Which of the 13 crystals of three elements reaches a mean nearest-neighbour distance of 2.491 Å, within 0.040 Å? To answer this, SevenNet-0 calculations in SevenNet 0.13.0 are run for one candidate at a time.

The table below lists the mean atomic mass, already known, for each candidate.

```
candidate          mean atomic mass (u)
AgAu2Pt3 (C2)                    181.17
Sc5In2N7 (C2/m)                   39.46
Al2CuPt (P2_1)                    78.15
ZnCd2Te3 (Cmc2_1)                112.17
Au5PdSn6 (P-3m1)                 150.29
Hf5Al2C3 (R-3m)                   98.24
SiGeO4 (P2_12_12)                 27.45
Hf2Ru3N5 (I4/mmm)                 73.02
Al3SbP2 (P3m1)                    44.11
W2MoSi6 (C222)                    70.24
MgCO3 (Pnma)                      16.86
YIr2Si2 (I4/mmm)                 105.90
Mg3CdO4 (C2/m)                    31.17
```

Earlier results for crystals of three elements show that those with a higher mean atomic mass mostly have a larger mean nearest-neighbour distance, and this guides the choice. First in line is Au5PdSn6, whose mean nearest-neighbour distance is 2.845 Å. Too high. Next comes YIr2Si2, whose mean atomic mass is lower, at 105.90 u, and its result is 2.558 Å. According to a straight line through the last two points, a mean atomic mass of about 95.54 u should meet the target. The closest remaining choice, Hf5Al2C3 at 98.24 u, gives 2.415 Å. No remaining candidate has a mean atomic mass between 98.24 u and 105.90 u, which is where the results so far and the guiding rule put the wanted crystal. The search therefore ends without finding it. The nearest value was 2.558 Å, obtained for YIr2Si2.